There are 11 films with (111) faces to choose from. We want one with an ionisation energy of 4.43 eV, give or take 0.10 eV. Each candidate is calculated in turn with PBEsol in VASP. Past calculations have worked out the band gap for each of these crystals. The table below collects them.

| candidate | crystal structure | film | band gap (eV) |
|---|---|---|---|
| Ca3Br2F4(111) | – | 9 Å, Br at the surface | 4.3 |
| Mg2Sn(111) | antifluorite | 11.7 Å | 0.2 |
| Si4Br(111) | – | 13 Å, H-capped, Br at the surface | 0.7 |
| Ag8SO3(111) | – | 11 Å, S at the surface | 0.6 |
| Na4Li2S3(111) | – | 11 Å, Li at the surface | 2.7 |
| Cs2TeCl6(111) | Fm-3m | 6.0 Å | 2.7 |
| SrF2(111) | fluorite | 10.0 Å | 6.5 |
| Mg2OsH6(111) | Fm-3m | 3.8 Å | 3.8 |
| Ge(111) | diamond | 9.9 Å, H-capped | 0.4 |
| Si4Cl(111) | – | 13 Å, H-capped, Cl at the surface | 0.7 |
| Sn(111) | diamond | 3.8 Å, H-capped | 0.6 |

The choice follows a trend seen in earlier results for films with (111) faces. In these crystals, the ionisation energy mostly rises with the band gap. A larger band gap usually means a higher ionisation energy. The first candidate is Si4Br(111). Its ionisation energy comes out at 5.27 eV. Too high. Ge(111) has a smaller band gap, namely 0.4 eV, so it comes next. It gives 4.47 eV. That is close enough to 4.43 eV. The search among the crystals ends here.